We sought the share of Si replaced by As at which the lattice parameter a of Si7Ge3 (Imm2) reaches 3.9219 Å, within 0.0020 Å, using PET-OMat-S calculations in UPET. No setting other than 0, 2.86, 7.14 and 14.29 % is accessible to the calculations.

The initial run at 14.29 % resulted in 3.9566 Å. The search began at an extreme setting. That run gave a value above the target. All remaining candidates therefore lie on one side. The next run, at 2.86 %, gives 3.9265 Å.

From the last two runs, a linear estimate puts the target at about 1.1 %. The run at the nearest setting, 0 %, yielded 3.9222 Å. The run at 0 % gave 3.9222 Å, which meets the target of 3.9219 Å. The search took three runs.